Out of 13 crystals of space group Imm2, we want the one with a minimum direct gap of 0.600 eV, within 0.100 eV. Calculations use PBE in GPAW 26.7.0 and treat one candidate at a time. Each crystal structure was first relaxed with PBEsol, and the calculations started from these geometries. For each candidate we already have the mean atomic mass, which is shown here.

| candidate | mean atomic mass (u) |
|---|---|
| BaSi6N8 | 28 |
| MgZn2O3 | 34 |
| Sc2GeTe2Se2 | 82 |
| CaSi6N8 | 21 |
| ScAlInN3 | 38 |
| AlGaIn2O6 | 42 |
| Cd4HgTe5 | 129 |
| GaIn2AsP2 | 73 |
| BaSn2PbO6 | 68 |
| Hf2SiPbO8 | 60 |
| YAlGaN3 | 38 |
| SrSi6N8 | 25 |
| Al2GaSb2As | 74 |

What we know from crystals of space group Imm2 is that a higher mean atomic mass tends to come with a smaller minimum direct gap. The choice of candidates follows from this.

The first calculation, for ScAlInN3, gives 2.103 eV. The value exceeds the target. Next is GaIn2AsP2, with a higher mean atomic mass, namely 73 u. The calculation gives 0.597 eV. The search ends here, since this is the crystal we wanted.